### Finding the biaxial strain in the (001) plane for a set volume per atom in Co2SbAsS2 (P2_1)

Runs with PBE in VASP 6.6.1 determine the biaxial strain in the (001) plane at which Co2SbAsS2 (P2_1) has a volume per atom of 15.71 Å³, within 0.04 Å³. Runs are possible at -1.6, -0.8, 0, +0.8 and +1.6 % only.

The initial setting is 0 %, and the result is 15.60 Å³. The current value is too low. It is known that stretching a crystal usually gives it more volume. This points the search to +0.8 %, and the run there gives 15.81 Å³. Between the neighbouring settings 0 % and +0.8 % the result passes 15.71 Å³, yet neither setting reaches the tolerance. The search reports +0.8 % as the closest, with 15.81 Å³, and estimates from a straight line that the target lies at about +0.42 %.